Tuning the pressure of GaAs (zinc blende) through the volume per atom

The goal is to find the volume per atom at which the pressure of GaAs (zinc blende) comes to 4.6 GPa, give or take 0.3 GPa. The tool for this is revPBE+D4, run in VASP. The calculations could be run only at 21.234, 22.495, 22.59, 23.041 and 23.285 Å³.

The search begins at 22.495 Å³, which gives −0.2 GPa.
So far the value is too low. Physics tells us that a smaller volume means a higher pressure. That points the search toward 21.234 Å³. The run there gives 4.5 GPa.
It lies within the tolerance of the target. No further run is needed.